**Tuning the effective hole mass of MgZnGeSnO6 (R3) by adjusting the pressure**

The question here is at which pressure the effective hole mass of MgZnGeSnO6 (R3) reaches 2.54 mₑ, within 0.02 mₑ. We answer it with RPBE calculations in SIESTA 5.4.2. These calculations start from structures that had previously been relaxed with PBEsol. Only the settings 0, 2, 4 and 6 GPa were available for the runs.

Starting at 6 GPa, we obtain 2.22 mₑ. The starting setting was at one end of the range, and the value it produced is too low. This leaves only settings on one side to try. We therefore continue with 4 GPa, which yields 2.28 mₑ. That moved in the right direction, though not far enough. Continuing to 2 GPa gives 2.38 mₑ. Drawing a straight line through the two most recent points gives roughly -1.2 GPa for the target. The closest setting we can use is 0 GPa, and it yields 2.54 mₑ. The result is close enough to the target of 2.54 mₑ, and the search stops after four runs.

All runs discussed so far are summarized in the following table, listed in the sequence in which they were carried out.

```
pressure (GPa)  hole mass (mₑ)
6                         2.22
4                         2.28
2                         2.38
0                         2.54
```